For ZnSiN2 (P3m1), we look for the strain along [0001] under uniaxial stress that brings the maximum zone-centre phonon frequency without LO shift to 997.64 cm⁻¹, to within 0.70 cm⁻¹, using PBEsol calculations in Quantum ESPRESSO 7.5. For this, the options are -1, -0.5, 0, +0.5 and +1 %, with nothing outside that list.

Run one is at 0 % and comes out at 1005.31 cm⁻¹. Since the result is above the target and one run cannot show the way, the next run is at -1 %. It comes out at 1011.79 cm⁻¹.

Drawing a straight line through the last two results puts the target near +1.18 %. We run the nearest available setting, +1 %, and get 998.11 cm⁻¹. The run at +1 % gives 998.11 cm⁻¹ and meets the target. The search took three runs in total.